Band gap of Al3B4N7 (Cm) as a function of pressure

At which pressure does the band gap of Al3B4N7 (Cm) come to 3.078 eV, within 0.030 eV? Runs with r2SCAN+rVV10 in the unnamed code were made to find out. The set of settings was fixed in advance at 0, 2, 4, 6 and 8 GPa, so runs could be made at these values only.

A first run at 0 GPa gave 3.384 eV. With the first run already at the end of the available settings and its result too high, only one side was left to search. The run at 4 GPa followed and gave 3.069 eV. The value lay within the tolerance, which ended the search.